For Si6Ge3Sn3N16 (P1), the biaxial strain in the (010) plane is sought at which the minimum direct gap equals 4.19 eV, within 0.01 eV. Calculations with HSE06@PBE, carried out in GPAW 26.7.0, provide the answer. The crystal structures had previously been relaxed with r2SCAN, and these calculations were made on the relaxed structures. The available settings are restricted to -2.25, -1.5, -0.75 and 0 %, and no intermediate values can be computed.

At 0 %, the starting point, the result is 4.09 eV. The search began at a setting at the edge of the range, where the value proved too low. This leaves settings on a single side, of which −1.5 % comes next. Its result is 4.19 eV. This result agrees with the target of 4.19 eV within the tolerance, and the search ends after two runs.